**YW6P4Cl4 (P-1): adjusting strain along [010] under uniaxial stress to reach a chosen density**

This search fixes the strain along [010] under uniaxial stress for which YW6P4Cl4 (P-1) reaches a density of 8.48 g/cm³, give or take 0.01 g/cm³. Calculations: PET-MAD-S 1.6, UPET. The only settings we can calculate are -2.4, -1.6, -0.8 and 0 %.

First run at -2.4 %: 8.62 g/cm³.
The current value is too high. Because stretching a crystal usually lowers its density, the search continues with -1.6 % and gets 8.55 g/cm³.
From the last two runs a straight line gives roughly -0.80 %. We take -0.8 % as the nearest setting. Result: 8.48 g/cm³.
The result falls within the tolerance, and the search ends.